### Selecting from crystals with the zinc-blende structure by lattice parameter a

Which of 10 crystals with the zinc-blende structure has a lattice parameter a of 5.80 Å, within 0.04 Å? We calculate the lattice parameter a one candidate at a time with RPBE in GPAW 26.7.0. Already known for all candidates is the mean atomic mass, shown below.

| candidate | mean atomic mass (u) |
|---|---|
| GaP | 50.3 |
| HgSe | 139.8 |
| ZnSe | 72.2 |
| GaF | 44.4 |
| BeS | 20.5 |
| BeTe | 68.3 |
| CdTe | 120.0 |
| MgTe | 76.0 |
| GaAs | 72.3 |
| CuI | 95.2 |

Guided by earlier results, in which crystals with the zinc-blende structure with a higher mean atomic mass mostly show a larger lattice parameter a, the search proceeds accordingly.

1. The calculation begins with CdTe and yields 6.70 Å.
2. The result exceeds the target. Next is BeTe, with a lower mean atomic mass of 68.3 u, which yields 5.72 Å.
3. Joining the last two results by a straight line gives a mean atomic mass of about 72.5 u for the target. GaAs, with 72.3 u, is nearest and gives 5.82 Å.

This is the crystal sought, found after three runs.